Calculations with r2SCAN in VASP are used to determine the pressure at which Ru3Mo2 (P3m1) has a volume per atom of 14.13 Å³, to within 0.03 Å³. Calculations are available only at the following settings: 0, 4, 8 and 12 GPa.

The search opens with a run at 0 GPa, which gives 14.42 Å³.

The current value is too high, and the physics offers a clear guide here: pressure lowers the volume per atom. Following this, the search turns to 8 GPa, where the value is 14.06 Å³.

With the target between the values at 0 GPa and 8 GPa, a run at the intermediate setting 4 GPa follows. It yields 14.23 Å³.

It is not possible to reach 14.13 Å³ within the tolerance with the available settings. The two neighbouring settings 4 GPa and 8 GPa give results on either side of it, the closer being 8 GPa at 14.06 Å³. Taking a straight line between them, the target would correspond to about 6.4 GPa.